Which of 10 crystals of space group I-4 has a band gap of 1.46 eV, within 0.10 eV? We calculate the band gap with HSE06@PBE in GPAW 26.7.0, one candidate at a time. Before these calculations, the crystal structures were relaxed with PBEsol.

The table below lists the mean atomic mass of each candidate, which is already known:

```
candidate   mean atomic mass (u)
AlGaAg2Te4                 102.9
ZrSiGeSnO8                  36.6
Zn4SnO5                     46.0
MgAg2SiS4                   49.5
KLaAu4O8                    78.1
CsAs4F13                    37.8
Si4PbC5                     38.0
Al2Ga5InP8                  47.8
Li3AgH8N4                   12.0
HfSnS4                      70.9
```

To choose among the candidates, the search uses what earlier results show for crystals of space group I-4, namely that a higher mean atomic mass mostly comes with a smaller band gap.

The search starts with Al2Ga5InP8, whose band gap comes out as 2.28 eV. A higher mean atomic mass should bring the value down, so we try HfSnS4 (70.9 u) and find 2.52 eV. Against the rule of thumb, HfSnS4 takes us further from the target. The mean atomic mass does not decide the outcome alone. A higher mean atomic mass should bring the value down, so we try KLaAu4O8 (78.1 u) and find 3.21 eV. With KLaAu4O8, the result departs from the target despite the rule of thumb, so the mean atomic mass alone does not settle it. Since the value is too high, we choose AlGaAg2Te4, with a higher mean atomic mass of 102.9 u. The calculation gives 1.52 eV. This value meets the target of 1.46 eV, so the search has found its crystal.